At which strain along [111] under uniaxial stress does the uniaxial stress of ZnSe (zinc blende) come to -1.543 GPa, within 0.200 GPa? I settle this with PBEsol calculations in Quantum ESPRESSO 7.5. My calculations are restricted to the settings -2, -1, +1 and +2 %, so I cannot evaluate any value in between.

I start at -1 %. The result is -1.086 GPa. So far the value is too high. It is known that more stretching needs more tensile stress. I therefore choose -2 % as the next setting and obtain -2.037 GPa. Between -2 % and -1 % there is no further setting to try, and the target of -1.543 GPa falls between their results. Neither is within the tolerance. Closest: -1 %, giving -1.086 GPa. Linear estimate for the target: about -1.5 %.